I look for a density of states near the Fermi level of 0.75 states/eV per atom, within 0.02 states/eV per atom, among 8 crystals that contain iridium. The calculations are done with r2SCAN in Quantum ESPRESSO 7.5, one crystal at a time. These values rest on structures that had already been relaxed, using PBEsol rather than the present method. I already know the mean atomic mass of all candidates. Here it is:

| candidate | mean atomic mass (u) |
|---|---|
| Ir5Re3 (Pmm2) | 189.97 |
| IrMo3 (Pm-3n) | 120.02 |
| NiIrSi4 (P4/mmm) | 60.54 |
| NbCoIrRu (Pmmm) | 111.28 |
| Cu3Ir (Pmm2) | 95.71 |
| CuIr (WC type) | 127.88 |
| NiIrSi (half-Heusler) | 93.00 |
| Ti2AlCo2Ir (Amm2) | 72.13 |

Earlier results for crystals that contain iridium show that those with a higher mean atomic mass mostly have a higher density of states near the Fermi level. I use this to guide my choice. To begin, I calculate NiIrSi4 and obtain a density of states near the Fermi level of 0.17 states/eV per atom. The result is too low. The next candidate should have a higher mean atomic mass, so I take CuIr, with 127.88 u, and obtain 1.10 states/eV per atom. Drawing a straight line through the two latest points, I expect the target at a mean atomic mass of about 102.54 u. I take Cu3Ir, at 95.71 u, the nearest one left, and obtain 0.66 states/eV per atom. A linear estimate from the last two runs gives a mean atomic mass of about 102.29 u. The closest candidate still available is NbCoIrRu, at 111.28 u, and it comes out at 0.73 states/eV per atom. That meets the target 0.75 states/eV per atom within the tolerance, so the search ends with this crystal.